At what pressure does the mean nearest-neighbour distance of Ni2SiGe (Heusler) come to 2.4890 Å, within 0.0030 Å? Calculations with rev-vdW-DF2 in CP2K answer this. The available settings are limited to 0, 4, 8 and 12 GPa.

The first calculation is done at 0 GPa. It comes out at 2.5288 Å. Our current value is too high, and pressure usually brings the atoms closer together. The search therefore moves to 4 GPa, which gives 2.5069 Å. A straight line through the last two runs reaches the target at about 7.3 GPa. The nearest setting available is 8 GPa, which gives 2.4871 Å. This is close enough to the target, and no further runs are needed.